### The Fermi velocity of crystals of space group P3m1 that contain nitrogen and the choice of a crystal

Calculations with r2SCAN in the unnamed plane-wave code, one candidate at a time, are to find which of 10 crystals of space group P3m1 that contain nitrogen has a Fermi velocity of 3.3 ×10⁵ m/s within 0.1 ×10⁵ m/s. For each candidate the mean nearest-neighbour distance is known from earlier calculations and appears in the following table.

\begin{tabular}{lr}
\hline
candidate & mean nearest-neighbour distance (Å) \\
\hline
TiRuCN & 2.0215 \\
NbMoN & 2.1313 \\
HfMoN & 2.1634 \\
ZrCuN2 & 2.0154 \\
ZrWN & 2.1710 \\
B2SbN & 1.7908 \\
NbVN2 & 1.8964 \\
TaNbN2 & 1.9710 \\
ZrMoN & 2.1673 \\
TiMoN & 2.0803 \\
\hline
\end{tabular}

For crystals of space group P3m1 that contain nitrogen, earlier results show that a larger mean nearest-neighbour distance mostly goes with a higher Fermi velocity, and this guides the choice.

The first candidate is TiMoN, with a Fermi velocity of 5.0 ×10⁵ m/s. Since the result lies above the target, the next candidate should have a smaller mean nearest-neighbour distance. The choice is NbVN2 (1.8964 Å), giving 2.8 ×10⁵ m/s. Drawn through the last two results, a straight line meets the target at a mean nearest-neighbour distance of about 1.9382 Å. Nearest among those left is TaNbN2, at 1.9710 Å. It yields 3.3 ×10⁵ m/s. The target of 3.3 ×10⁵ m/s is met by TaNbN2, with 3.3 ×10⁵ m/s.